The aim is to find, among 12 crystals that contain tin, a crystal whose volume per atom is 20.7 Å³ to within 0.3 Å³. Candidates were calculated one after another using PBE+D3(BJ) in GPAW 26.7.0.

The following table gives the previously known mean atomic mass for every candidate.

| candidate | structure | mean atomic mass (u) |
|---|---|---|
| NbSnSe2S2 | P3m1 | 72.28 |
| ZrSnSe4 | P-3m1 | 87.64 |
| ZrSnTe2Se2 | P2/m | 103.85 |
| HfSnSe4 | C2/m | 102.18 |
| GeSnSe3S | Pm | 76.72 |
| GeSnAs2 | P3m1 | 85.30 |
| VSn3S8 | P-3m1 | 55.30 |
| WSnSe3S | P3m1 | 95.25 |
| Hf2TiSnS8 | Pm | 65.00 |
| ZrGe2SnSe8 | Pmm2 | 82.25 |
| Sn2Se3S | Pm | 84.40 |
| Sn3Se4S2 | P-3m1 | 81.79 |

In earlier results for crystals that contain tin, crystals with a higher mean atomic mass have mostly shown a larger volume per atom. This observation is used to choose among the candidates.

The search begins with GeSnSe3S, which gives 23.0 Å³.

To lower the result, a candidate with a lower mean atomic mass is needed. Hf2TiSnS8, at 65.00 u, gives 21.1 Å³.

The next candidate is VSn3S8, selected for its lower mean atomic mass of 55.30 u, since the previous value was too high. Its result is 20.9 Å³.

Since the value is within the tolerance, this crystal is identified as the one sought, and no further candidates need to be examined.